## Which of the crystals of space group I4_1/amd has the wanted band gap

We search 10 crystals of space group I4_1/amd for a band gap of 6.1 eV, with a tolerance of 0.2 eV. Candidates are calculated one by one using PW91 in GPAW. Structure relaxation was done separately, with PBEsol, before these runs. The mean atomic mass needs no new calculation. Its values for all candidates are:

```
candidate  mean atomic mass (u)
TiO2                      26.62
ScAsO4                    30.65
ScPO4                     23.32
CoPdSi4                   46.28
SnO2                      50.24
MoO2                      42.65
CoRuSi4                   45.39
CoNiSi4                   38.33
SiO2                      20.03
BiVO4                     53.99
```

Earlier results for crystals of space group I4_1/amd show that those with a higher mean atomic mass mostly have a smaller band gap. This guides the choice of the next candidate.

1. The first candidate is CoPdSi4. Its band gap comes out as 0.0 eV.
2. We need a higher value and therefore a lower mean atomic mass. The next candidate, SiO2 (20.03 u), yields 6.2 eV.

The search ends with this crystal, which meets the target after two runs.